The target is a volume per atom of 32.76 Å³ for MgZnTe2 (P3m1), within 0.20 Å³, and the variable to adjust is the share of Zn replaced by Cd. Each run was a calculation with PBEsol in the unnamed plane-wave code. Only a fixed set of settings was available for the calculations, namely 0, 33.3, 66.7 and 100 %, so the answer has to be one of these.

At 100 %, the first calculation gives 33.78 Å³. The first run used the setting at one end of the available range, and the value it gave was too high. This meant that only the settings on one side of it were left to try, so the next run used 66.7 %, which gave 32.65 Å³.

As this falls within the tolerance, no further runs were needed. If the runs are interpolated, a value of exactly 32.76 Å³ would occur at roughly 69.9 %.